# Finding the biaxial strain in the (001) plane that gives V3Ge (Pm-3n) a target mean nearest-neighbour distance

We want the mean nearest-neighbour distance of V3Ge (Pm-3n) to come to 2.3846 Å, give or take 0.0050 Å, and we look for the biaxial strain in the (001) plane that does this. Each run is a PET-OMAD-S calculation in UPET 0.3.1. The available settings are -4.5, -3, -1.5 and 0 %, and no others can be used for a run.

We begin with 0 %, which gives 2.4206 Å. The current value is too high, and since stretching a crystal usually moves its atoms apart, we choose -1.5 % for the next run. It yields 2.3848 Å. That is within the tolerance, and the search ends here.